Search for the biaxial strain in the (0001) plane at which MoTeSe (R3m) reaches a target maximum zone-centre phonon frequency without LO shift

Runs with PBE+D3(BJ) in VASP determine at which biaxial strain in the (0001) plane the maximum zone-centre phonon frequency without LO shift of MoTeSe (R3m) comes to 310.68 cm⁻¹, within 0.70 cm⁻¹. Runs are possible only at the following settings: -2.4, -1.2, 0, +1.2 and +2.4 %.

At 0 % the result is 317.74 cm⁻¹. Too high, with no direction known from one run. A second run at +1.2 % yields 314.27 cm⁻¹.

The last two runs, joined by a straight line, put the target at about +2.4 %. The run at +2.4 %, nearest available, gives 310.49 cm⁻¹. That is close enough to the target, so the search stops here.